### Searching films that contain silicon for a crystal with a target ionisation energy

This search looks through 14 films that contain silicon for an ionisation energy of 8.971 eV, within 0.200 eV. I ran HSEsol calculations in VASP for one candidate after another. I took the structures from an earlier relaxation at the PBE level.

The table below gives the band gap of each candidate, taken from earlier calculations.

```
candidate       crystal structure              film  band gap (eV)
SiGeSn(010)                    Cm   6.3 Å, H-capped            2.1
SiGe(110)             zinc blende   6.0 Å, H-capped            2.2
Si3SnC4(11-20)                R3m             6.4 Å            1.2
Sr2Si(010)                   Pnma             7.7 Å            0.3
Si5Ge(11-20)                 P3m1   5.9 Å, H-capped            2.1
TiPtSi(110)          half-Heusler            10.4 Å            0.5
TiSiO4(010)                Pmn2_1             9.0 Å            4.5
Si3N4(0001)                P6_3/m             7.3 Å            3.1
SiGeO4(010)                  Cmmm             9.3 Å            3.5
SiC(10-10)               wurtzite  13.4 Å, H-capped            3.5
SiO2(110)                  C222_1             4.4 Å            7.3
Si2Ge3Sn(100)               I-4m2   8.2 Å, H-capped            1.5
Li4SiGeS6(010)                 Cm             5.9 Å            3.5
Si2Ge(11-20)                 P3m1   5.9 Å, H-capped            2.1
```

Earlier results for films that contain silicon link the two properties: a larger band gap mostly means a higher ionisation energy. I pick the candidate accordingly. My first calculation was for Si3N4(0001). It gave 6.662 eV. The result is below the target. Next came TiSiO4(010), with a larger band gap of 4.5 eV, which gave 8.845 eV. With this result inside the tolerance, I have found the crystal, after two runs.